### Which of the crystals that contain lead has the wanted volume per atom

Problem: find a crystal among 12 crystals that contain lead with a volume per atom of 21.6 Å³, within 0.8 Å³. Method: calculate the volume per atom with PET-OMat-S in UPET, candidate by candidate. For all candidates, the mean atomic mass is known in advance:

```json
[
  {"candidate": "CdPbSe2", "structure": "P3m1", "mean atomic mass (u)": 119},
  {"candidate": "GdHgPb", "structure": "P6_3/mmc", "mean atomic mass (u)": 188},
  {"candidate": "Pb5SeS4", "structure": "P-1", "mean atomic mass (u)": 124},
  {"candidate": "TiNbPb2O6", "structure": "P4/mmm", "mean atomic mass (u)": 65},
  {"candidate": "TaFeGePbO6", "structure": "F-43m", "mean atomic mass (u)": 61},
  {"candidate": "MgPbSe2", "structure": "P4/mmm", "mean atomic mass (u)": 97},
  {"candidate": "Ge2SnPb", "structure": "Cm", "mean atomic mass (u)": 118},
  {"candidate": "SiGe4Sn2Pb", "structure": "Pm", "mean atomic mass (u)": 95},
  {"candidate": "ZnPbS2", "structure": "R-3m", "mean atomic mass (u)": 84},
  {"candidate": "Ti2SiPb3O9", "structure": "P4/mmm", "mean atomic mass (u)": 59},
  {"candidate": "GePbTeS", "structure": "R3m", "mean atomic mass (u)": 110},
  {"candidate": "ZrHfPb2O6", "structure": "P4mm", "mean atomic mass (u)": 78}
]
```

The choice is guided by earlier results for crystals that contain lead, in which a higher mean atomic mass mostly comes with a larger volume per atom.

Our first choice is Ti2SiPb3O9, and its volume per atom is 11.9 Å³.

To bring the value up, we pick a crystal whose mean atomic mass is higher: SiGe4Sn2Pb, at 95 u. The result is 28.7 Å³.

The linear estimate from the last two results is a mean atomic mass of about 80 u. Of the crystals left, ZrHfPb2O6, at 78 u, is nearest, and it gives 14.7 Å³.

A linear estimate based on the last two results points to a mean atomic mass of about 86 u. We take ZnPbS2, whose mean atomic mass of 84 u is closest among those left, and get 21.4 Å³.

This is the crystal we were looking for, so the search ends here.